At which biaxial strain in the (0001) plane does the density of states near the Fermi level of NbSbBr (P3m1) reach 0.76 states/eV per atom, within 0.01 states/eV per atom? We answer this with AM05 calculations in Elk 10.4.9. Before these calculations, all structures were relaxed with a different method, PBE+D3(BJ). We can run the calculation at -1, -0.5, 0, +0.5 and +1 %, but not at any other setting.

The search begins at 0 %, which gives 0.66 states/eV per atom.

This is too low, and one run does not show which way to go. A second run at +1 % gives 0.76 states/eV per atom. That meets the target of 0.76 states/eV per atom within the tolerance. The search ends after two runs.